## Which of the crystals that contain bismuth has the target maximum atomic spin moment?

This search covers 15 crystals that contain bismuth. The goal is a maximum atomic spin moment of 4.09 μB within 0.10 μB, and we calculate candidates one at a time using PBE+D3(BJ) in VASP.

Earlier calculations give the volume per atom of each candidate, listed below.

```
candidate           volume per atom (Å³)
CeBiSe2Cl2 (P4mm)                   24.4
VBi2SbI2 (P-6m2)                    28.4
VBiSe4 (P-6m2)                      23.0
PrBiSe2Cl2 (P4mm)                   24.3
MnInBiTe4 (R3m)                     29.2
VBiAs2Cl2 (P-6m2)                   21.1
MnBi2Te2Se2 (R3m)                   27.8
TiCuBi2O6 (P4mm)                    13.3
VBiBr2N2 (Amm2)                     17.4
PrBiS2Cl2 (P4mm)                    22.5
VBiSe4 (P2/m)                       23.2
PrBiTe2Cl2 (P4mm)                   27.4
TiIn2Bi2As (P-6m2)                  32.9
VBiSe2O2 (P-6m2)                    16.5
MnBiSbTe4 (R3m)                     29.8
```

Among crystals that contain bismuth, a larger volume per atom has mostly gone with a larger maximum atomic spin moment in earlier results. We use that to guide the choice.

First up is VBiSe2O2, with a maximum atomic spin moment of 0.38 μB.

Below the target. MnBiSbTe4 has a larger volume per atom, 29.8 Å³, and gives 4.14 μB.

That fits the target of 4.09 μB, so this crystal is the answer.